### Search for a target formation energy among crystals that contain platinum

Out of 12 crystals that contain platinum, the search looks for one with a formation energy of -0.59 eV/atom ± 0.03 eV/atom. Each candidate is calculated in turn with r2SCAN+D3(BJ) in GPAW 26.7.0. For every candidate, the mean atomic mass is available in advance, as shown here.

| candidate | mean atomic mass (u) |
|---|---|
| HfPtTeSe3 (Pm) | 123 |
| TiPtTe4 (P2/m) | 126 |
| NbPtTe2Se2 (Pm) | 117 |
| Pt4Se7S (Pm) | 114 |
| PtW2MoTe8 (Pm) | 140 |
| Pt4Te3Se4S (Pm) | 126 |
| HfPt2TeSe2S3 (Cm) | 106 |
| PtTeS (R3m) | 118 |
| TiPt3Se8 (C2/m) | 105 |
| HfPtSe2S2 (Pm) | 99 |
| TiPt3Se7S (Pm) | 101 |
| Pt2TeSeS2 (C2/m) | 110 |

For crystals that contain platinum, earlier results indicate that mean atomic mass and formation energy mostly rise together. Candidates with a higher mean atomic mass are therefore expected to have a higher formation energy. The search starts with PtTeS, which gives -0.06 eV/atom. The value is above the target. Next comes a crystal with a lower mean atomic mass: TiPt3Se7S, at 101 u. Its result is -0.64 eV/atom. This result is too low. A crystal with a higher mean atomic mass is therefore next. This is TiPt3Se8, with a mean atomic mass of 105 u. It gives -0.61 eV/atom. As the result falls within the tolerance, this crystal is the one the search was for.